## Finding the pressure at which SrMgHfTiO6 (F-43m) reaches a wanted minimum direct gap

The task is to find the pressure that brings the minimum direct gap of SrMgHfTiO6 (F-43m) to 1.523 eV within 0.007 eV. I use PBE in CP2K for each run. Runs are only possible at 0, 2, 4 and 8 GPa.

At 0 GPa I obtain 1.467 eV. I began with the setting at the end of the range. The value there is too low, so the remaining candidates all lie on one side, and I continue with 2 GPa, which gives 1.505 eV.

Since the last step helped but did not reach the target, I go further, to 8 GPa. The result is 1.611 eV. I choose 4 GPa, which lies between 2 GPa and 8 GPa, because the target lies between their results. This gives 1.542 eV. The target of 1.523 eV lies between the results for 2 GPa and 4 GPa, which are neighbouring settings, but neither result is within the tolerance. The closest is 2 GPa, with 1.505 eV. A straight line between the two results reaches the target at about 3.0 GPa.

For reference, here are all the runs described above, in the order they were carried out.

```
pressure (GPa)  minimum direct gap (eV)
0                                 1.467
2                                 1.505
8                                 1.611
4                                 1.542
```